Matching a desired bulk modulus within a set of crystals that contain lutetium

We want to find, among 14 crystals that contain lutetium, one whose bulk modulus is 69.72 GPa to within 5.00 GPa. Each candidate is calculated in turn with PBEsol in VASP 6.6.1.

For each candidate the mean nearest-neighbour distance is already known from earlier calculations. These values are collected below.

| candidate | structure | mean nearest-neighbour distance (Å) |
|---|---|---|
| LuBrO | P4/nmm | 2.46 |
| LuYO3 | R3c | 2.17 |
| LuAgS2 | R-3m | 2.69 |
| LuAlIn2 | P4/mmm | 3.11 |
| Lu2ScAlO6 | C2/m | 1.97 |
| LuSc3N4 | P-43m | 2.12 |
| LuScGa2O6 | P-3m1 | 1.98 |
| Lu2Si2O7 | Fd-3m | 1.88 |
| LuScO3 | P-3m1 | 2.15 |
| LuAu | CsCl type | 3.00 |
| LuYZnOs | F-43m | 2.93 |
| LuYScAlO6 | R3 | 2.01 |
| LiLuCu2 | Heusler | 2.75 |
| LuYMgAl | F-43m | 3.12 |

Since earlier results for crystals that contain lutetium show that a larger mean nearest-neighbour distance mostly goes with a lower bulk modulus, this trend serves as a guide in the search.

For LuAgS2, the first candidate, the result is 80.42 GPa. The result is too high. Following the rule of thumb, we pick LiLuCu2, which has a larger mean nearest-neighbour distance of 2.75 Å, and obtain 69.75 GPa. This is the crystal we wanted, and the search ended after two runs.